The strain along [111] under uniaxial stress at which the transverse strain of SrTiO3 (cubic perovskite) attains −0.20 %, within 0.04 %, was located by means of PBEsol calculations in VASP 6.6.1. Runs are available at -1.6, -0.8, +0.8 and +1.6 % and at no other settings.

The search started at −1.6 %, where the value obtained was 0.40 %.
It is known that a crystal that is stretched in one direction usually shrinks across it. With the current value too high, the search moved to +0.8 %, where the result was −0.19 %.
With this value inside the tolerance, the search was concluded.